AlCo (CsCl type): determination of the pressure that yields a target electron mean free path at 300 K

It is to be determined at which pressure the electron mean free path at 300 K of AlCo (CsCl type) reaches 72.59 nm, within 0.60 nm. This is answered by calculations with PBEsol in the unnamed plane-wave code. Runs are restricted to the settings 0, 5, 10 and 15 GPa.

The first run is made at 15 GPa and gives 76.08 nm. The first run was made at the extreme setting of the range, and the value obtained there was too high. Only settings on one side remain, so 10 GPa is run next. It gives 72.30 nm.

The search therefore ends, the target of 72.59 nm having been reached within the tolerance after two runs. An exact value of 72.59 nm is expected at roughly 10.38 GPa, as estimated by interpolation between runs.